## Tuning the density of AlNi3C (Pm-3m) by biaxial strain in the (001) plane

Target: a density of 6.715 g/cm³ for AlNi3C (Pm-3m), within 0.010 g/cm³. Parameter: biaxial strain in the (001) plane. Method: PBE in GPAW. Only the settings -2.25, -1.5, -0.75 and 0 % can be run.

The first run, at 0 %, gives 6.647 g/cm³. So far the value is too low. It is known that stretching a crystal usually lowers its density. The next setting is therefore −1.5 %, which gives 6.785 g/cm³. A linear estimate from the last two points puts the target near −0.74 %. The run at −0.75 %, the closest available setting, gives 6.716 g/cm³. The deviation from the target is within the tolerance, which ends the search.